Which of 10 films with (110) faces has an electron affinity of 1.94 eV, within 0.06 eV? We calculate the electron affinity for one candidate at a time, with WC in GPAW. The structures used here come from an earlier relaxation with PBEsol.

Below is the band gap of each candidate, as found in earlier calculations.

| candidate | crystal structure | film | band gap (eV) |
|---|---|---|---|
| Zr3Hf2O10(110) | – | 7 Å, Hf at the surface | 3.323 |
| Hg2SeS(110) | – | 9 Å, S at the surface | 0.579 |
| ZrO2(110) | – | 7 Å, Zr at the surface | 3.050 |
| InSb(110) | zinc blende | 13.8 Å | 0.557 |
| TlI(110) | – | 15 Å, Tl at the surface | 1.427 |
| Pb2SeS(110) | P4/mmm | 9.0 Å | 0.584 |
| MgZnO2(110) | – | 8 Å, Zn at the surface | 1.284 |
| NaCl(110) | rock salt | 11.9 Å | 4.346 |
| In2Tl3I5(110) | – | 15 Å, In at the surface | 0.896 |
| Si(110) | diamond | 9.6 Å, H-capped | 1.034 |

Among films with (110) faces, a larger band gap mostly goes with a smaller electron affinity. Earlier results show this. It guides our choice. Our first choice is Hg2SeS(110). The calculated electron affinity is 4.94 eV. The value is above the target. Next comes NaCl(110), whose band gap is larger at 4.346 eV. The result is 1.91 eV. The result is close enough to 1.94 eV, and the search stops here.